This search concerns CoNiPt2Si2 (R3m) and its density. The target is 11.025 g/cm³, with a tolerance of 0.030 g/cm³. The setting to vary is the pressure, and the runs use PBEsol in GPAW. Calculations are available only at 0, 3, 6 and 12 GPa.

The first run is at 12 GPa. It gives 11.653 g/cm³. At this point the value is too high. The relevant fact is that pressure raises the density. This points to 6 GPa as the next setting. The run gives 11.359 g/cm³.

A straight line through the last two runs reaches the target at about −0.8 GPa. The nearest available setting is 0 GPa. It gives 11.036 g/cm³. This is within the tolerance of the target. The search stops here.